## Dependence of the volume per atom of Li2NbBiO6 (R-3) on strain along [0001] under uniaxial stress

At which strain along [0001] under uniaxial stress does the volume per atom of Li2NbBiO6 (R-3) come to 11.205 Å³, within 0.006 Å³? The question is addressed by calculations with PBEsol, carried out in VASP 6.6.1. Calculations are available only at -0.75, 0, +0.75 and +1.5 %, so the question can be answered only for these settings.

The search begins at 0 %, where the result is 11.219 Å³. It is known that stretching a crystal usually gives it more volume. With the current value too high, the search therefore continues at -0.75 %, where the result is 11.190 Å³. The target 11.205 Å³ falls between the results for -0.75 % and 0 %, which are adjacent settings. Both miss the tolerance. Closest: 0 %, at 11.219 Å³. A straight line between the two results crosses the target near -0.36 %.